Searching crystals that contain tin for a target shear modulus

Which of 11 crystals that contain tin has a shear modulus of 28.22 GPa, within 2.00 GPa? The shear modulus is calculated for one candidate at a time with PET-OMat-S in UPET. For each candidate, the volume per atom is already known from earlier calculations. The values follow.

```
candidate,structure,volume per atom (Å³)
GeSn6C5,Cm,18.3
SnS2,Pa-3,21.8
NiCu5Sn2,Amm2,14.1
MnNi6Sn,Fm-3m,12.1
CdSnPbCl6,P312,29.6
CdCuAgSnSe4,I-4,27.0
ZrSi2GeSn2N8,Pm,14.1
Zn2GeSnAs4,Aem2,25.1
MgSnPbS3,P3m1,23.2
NiCu5Sn2,Pm,14.1
Si4SnC5,Cm,11.5
```

The candidates are crystals that contain tin. In earlier results for such crystals, a larger volume per atom mostly went with a lower shear modulus. This rule guides the search. The search starts with ZrSi2GeSn2N8, whose shear modulus is 47.88 GPa. The value is too high. So the next pick is GeSn6C5, whose volume per atom is larger, at 18.3 Å³. It gives 64.29 GPa. GeSn6C5 moved the result the wrong way despite its volume per atom. The volume per atom does not decide everything. The search continues. Since the result is above the target, the next candidate has a larger volume per atom. The choice is MgSnPbS3 (23.2 Å³), which gives 28.65 GPa. This crystal meets the target of 28.22 GPa. The search stops here.